The question here is at which strain along [0001] under uniaxial stress the volume per atom of In2O3 (R-3c) reaches 13.18 Å³, within 0.02 Å³, and calculations with PET-OMat-S in UPET 0.3.1 are used to answer it. The search is confined to the settings -3, -1.5, 0, +1.5 and +3 %, since these are the only ones at which a run can be made.

A first calculation at 0 % yields 13.28 Å³. It is known that stretching a crystal usually gives it more volume. With the current value too high, this fixes the side on which the search must continue, and the run with -3 % returned 13.09 Å³. Drawing a straight line through the last two points, one expects the target near -1.6 %. The run at -1.5 %, the nearest setting to this, yields 13.19 Å³. This lies within the tolerance, and the search ends here.